## Finding the thickness of a film with (0001) faces that gives Ga2O3 (R-3c) the minimum direct gap I want

To find the thickness of a film with (0001) faces at which Ga2O3 (R-3c) has a minimum direct gap of 3.16 eV (within 0.02 eV), I ran a series of PBEsol calculations with VASP 6.6.1. Runs are only possible at 6.7, 9, 11.2 and 13.4 Å, so the answer has to come from one of those settings.

A first calculation at 9 Å comes out at 2.93 eV. The result lies below the target, and a second run at 6.7 Å is needed to see which way the value moves. It comes out at 3.17 eV. That meets the target within the tolerance, so we can stop here.